Which of these 11 crystals that contain silicon comes to a band gap of 3.342 eV, within 0.200 eV? Each is calculated in turn with PBEsol using ABINIT 10.8.3. The table below gives the known mean atomic mass of every candidate.

| candidate | structure | mean atomic mass (u) |
|---|---|---|
| ZrSiO4 | P2_12_12 | 31 |
| Zr3Si3N8 | C2 | 34 |
| Si5GeN8 | Pm | 23 |
| ZrFe2Si2 | I4/mmm | 52 |
| SiSnC2 | P6_3mc | 43 |
| Hf2TiSiO8 | I-4m2 | 47 |
| Si4GeSnN8 | Pm | 30 |
| Si3N4 | Fd-3m | 20 |
| SiGePb2O8 | Pmmm | 54 |
| SiGeSnCO8 | Imm2 | 30 |
| V5SiB2 | I4/mcm | 38 |

Among crystals that contain silicon, a higher mean atomic mass has mostly gone with a smaller band gap in earlier results, and the search uses this.

We begin with V5SiB2. Its band gap comes out as 0.000 eV. This is too low, so a crystal with a lower mean atomic mass is next: Si3N4, with 20 u. It gives 3.309 eV. Its value matches the target of 3.342 eV within the tolerance, so this is the crystal the search looked for.